For 15 films with (11-20) faces, PBE calculations in GPAW 26.7.0 determine the surface energy one crystal at a time until one matches 0.646 J/m² within 0.070 J/m². The table below shows the mean nearest-neighbour distance of each candidate, as found in earlier calculations.

| candidate | crystal structure | film | mean nearest-neighbour distance (Å) |
|---|---|---|---|
| SnGeSiC(11-20) | R3m | 7.5 Å | 2.065 |
| LiCuPb(11-20) | P6_3/mmc | 7.0 Å | 2.753 |
| AlInO3(11-20) | R3c | 5.2 Å | 1.931 |
| HfSiC2(11-20) | P3m1 | 6.6 Å | 1.944 |
| Al3AsP2(11-20) | P3m1 | 3.9 Å | 2.329 |
| CrTe(11-20) | NiAs type | 6.2 Å | 2.748 |
| KTiS2(11-20) | R-3m | 7.3 Å | 2.571 |
| TaSiC2(11-20) | P3m1 | 8.0 Å | 1.919 |
| ZnSnAs2(11-20) | P3m1 | 8.4 Å | 2.515 |
| Ge2SnTe2Se(11-20) | P3m1 | 8.5 Å | 2.741 |
| AlCuTe2(11-20) | R-3m | 6.0 Å | 2.734 |
| Na2TaNbO6(11-20) | R-3 | 11.1 Å | 1.972 |
| AlBAs2(11-20) | R3m | 9.2 Å | 2.167 |
| TiSiC2(11-20) | R3m | 4.8 Å | 1.885 |
| BN(11-20) | wurtzite | 7.7 Å | 1.500 |

This trend holds for films with (11-20) faces in earlier results: as the mean nearest-neighbour distance gets larger, the surface energy mostly gets lower. It guides which candidate comes next. First, we calculate CrTe(11-20) and obtain 0.517 J/m². Since the value is too low, we move to a smaller mean nearest-neighbour distance and calculate AlCuTe2(11-20) (2.734 Å), which yields 0.484 J/m². With AlCuTe2(11-20), the value moves away from the target, which shows that the mean nearest-neighbour distance is not the only factor at work. Since the value is too low, we move to a smaller mean nearest-neighbour distance and calculate KTiS2(11-20) (2.571 Å), which yields 0.291 J/m². Contrary to the rule of thumb, KTiS2(11-20) moves the result away from the target, so the mean nearest-neighbour distance does not tell the whole story. Since the value is too low, we move to a smaller mean nearest-neighbour distance and calculate ZnSnAs2(11-20) (2.515 Å), which yields 0.438 J/m². To raise the value, the next candidate is Al3AsP2(11-20), with a smaller mean nearest-neighbour distance of 2.329 Å. It gives 0.646 J/m². This is the crystal the search looks for, so the search stops.